This report tracks a search among 9 crystals of space group I4/mmm for a maximum zone-centre phonon frequency without LO shift of 434.3 cm⁻¹ within 10.0 cm⁻¹, using PBE in VASP, one candidate per run. Earlier calculations have already provided the bulk modulus of every candidate:

| candidate | bulk modulus (GPa) |
|---|---|
| HfTi2CN2 | 257 |
| MoSi2 | 205 |
| Hf2TaC3 | 268 |
| Y2Sc3N5 | 175 |
| LiAgO | 65 |
| Pb5Te4S | 39 |
| Fe2Ni | 161 |
| WSi2 | 219 |
| Zr2HfN3 | 255 |

Earlier results show that for crystals of space group I4/mmm the bulk modulus and the maximum zone-centre phonon frequency without LO shift mostly rise together: a higher bulk modulus, a higher maximum zone-centre phonon frequency without LO shift. The choice follows this rule.

Starting with Fe2Ni, we obtain a maximum zone-centre phonon frequency without LO shift of 280.9 cm⁻¹. The result is below the target, so the next candidate has a higher bulk modulus. Zr2HfN3, at 255 GPa, gives 495.5 cm⁻¹. A straight line through the last two results puts the target at a bulk modulus of about 228 GPa. Of the remaining candidates, WSi2 comes nearest (219 GPa) and gives 434.4 cm⁻¹. With the target, 434.3 cm⁻¹, met, this is the crystal sought. The search ends after three runs.